Using PBE in GPAW 26.7.0, we searched for the strain along the line at right angles to a shortest lattice vector under uniaxial stress giving an electron affinity of 4.44 eV for GeSnBi4Te8 (single layer), to within 0.01 eV. Only the settings 0, +0.75, +1.5 and +3 % were accessible to the calculations.

A first run at 0 % gave 4.34 eV.

Because the first run, at an extreme setting, already gave a value that was too low, the search could only move in one direction. +1.5 % came next and gave 4.43 eV. That result lay close enough to the target of 4.44 eV, so no further runs were made.